Selecting from crystals of space group Pmmn for a required formation energy

The aim is to find which of 11 crystals of space group Pmmn has a formation energy of -3.006 eV/atom to within 0.100 eV/atom. Candidates are taken one at a time and calculated with PBE+U in VASP 6.6.1. We start from the known mean atomic mass of each candidate, listed here.

```
candidate,mean atomic mass (u)
CaFeCoO4,31.26
GdFe8AsP4,57.34
CaVNiO4,30.53
Na5GdO4,33.62
NdEuSi9,49.91
SrMn3O7,33.13
GdMoC3,57.85
Na3Cr2Co2O8,27.92
KVF4,27.67
VCdCoO4,40.90
BaSrNi4O8,41.98
```

For crystals of space group Pmmn, earlier calculations show that the formation energy is mostly higher where the mean atomic mass is higher. We made use of this trend when choosing candidates.

Our first candidate, BaSrNi4O8, gives a formation energy of -1.604 eV/atom. Since the value is too high, the next choice is Na3Cr2Co2O8, with a lower mean atomic mass of 27.92 u. Its result is -1.871 eV/atom. The result is above the target. We therefore pick KVF4, whose mean atomic mass is lower at 27.67 u, and obtain -3.218 eV/atom. After three runs, the search ends without a match. The results so far and the rule that guided the search both point to a wanted crystal with a mean atomic mass between 27.67 u and 27.92 u, but none of the candidates not yet tried falls in that range. The closest result was that of KVF4, at -3.218 eV/atom.